Calculations with PBEsol in FLEUR are used to find, among 11 crystals that contain gallium, a crystal whose band gap equals 1.0 eV to within 0.1 eV. Only one candidate is calculated at a time. All calculations were performed on structures previously relaxed with r2SCAN. For all candidates, the mean atomic mass is available beforehand. The values are listed below.

| candidate | structure | mean atomic mass (u) |
|---|---|---|
| GaNi | CsCl type | 64.2 |
| Zr2GaC | P6_3/mmc | 66.0 |
| LiGaO2 | I4_1/amd | 27.2 |
| GaAlAs2 | P3m1 | 61.6 |
| AlGa2InAs4 | P-42m | 72.6 |
| Al3GaSb2As2 | Amm2 | 68.0 |
| ScGaO3 | R3m | 32.5 |
| Ga4GeSb2Se | I-42m | 84.3 |
| Mg2GaCuSe4 | I-42m | 62.2 |
| ScGaCu2O4 | R-3m | 38.2 |
| Nb2GaC | R-3m | 66.9 |

Earlier results for crystals that contain gallium show that those with a higher mean atomic mass mostly have a smaller band gap. This was used to guide the choice of candidates.

For Nb2GaC, the first candidate, the band gap is calculated to be 0.0 eV. As the value falls short of the target, a candidate with a lower mean atomic mass is chosen, namely ScGaCu2O4 (38.2 u), which yields 1.0 eV. This crystal is thus the one sought, and no further candidates were calculated. In total, two runs were made.